This search concerns VTl3Se4 (I-43m). We want its mean nearest-neighbour distance to come to 2.5674 Å, within 0.0010 Å, by choosing the biaxial strain in the (001) plane. Each setting is calculated with LDA in CP2K. The runs are limited to -4.5, -3, -1.5 and 0 %.

The first run is at 0 %. It gives 2.5757 Å. The last result was too high. The next step follows from the fact that stretching a crystal usually moves its atoms apart. We therefore try −1.5 %. The run gives 2.5672 Å. At −1.5 %, the result is 2.5672 Å. This lies within the tolerance. The search ends after two runs. To hit exactly 2.5674 Å, the setting would be about −1.46 %. This follows from interpolation between the runs.